Worked example: choosing among sheets that contain antimony by ionisation energy

The task is to pick from 9 sheets that contain antimony the one whose ionisation energy comes within 0.03 eV of 5.36 eV. Calculations with r2SCAN+D4 in VASP are run for one candidate at a time.

From earlier calculations we have the mean nearest-neighbour distance for each candidate. These values are shown below.

| candidate | form | mean nearest-neighbour distance (Å) |
|---|---|---|
| Sb2Se3 | 2 layers | 2.828 |
| BiSbTe3 | 2 layers | 3.059 |
| Sb2Te2Se | single layer | 2.982 |
| Bi2Sb2Te3Se3 | 2 layers | 2.896 |
| Sb2S3 | 2 layers | 2.703 |
| Sb2Te3 | single layer | 3.029 |
| Sb2AsPSe8 | single layer | 2.316 |
| Sb2AsPS8 | single layer | 2.156 |
| Sb2TeSe2 | 3 layers | 2.875 |

Earlier results for sheets that contain antimony show that mean nearest-neighbour distance and ionisation energy mostly move in opposite directions, so that a larger mean nearest-neighbour distance tends to go with a smaller value of ionisation energy. We use this to guide the choice among the candidates.

Beginning with Sb2Te3, we find 5.09 eV. The value lies below the target, so the next candidate should have a smaller mean nearest-neighbour distance. We take Sb2S3, with 2.703 Å, and obtain 5.82 eV. If the last two results are joined by a straight line, the target falls at a mean nearest-neighbour distance of about 2.908 Å. The remaining candidate closest to this is Bi2Sb2Te3Se3, with 2.896 Å, and we find 5.21 eV. A linear estimate from the last two points places the target at a mean nearest-neighbour distance of roughly 2.849 Å. We therefore take Sb2Se3 (2.828 Å), the nearest of those left, and obtain 5.37 eV. The result meets the condition, so this is the crystal sought, found after four runs.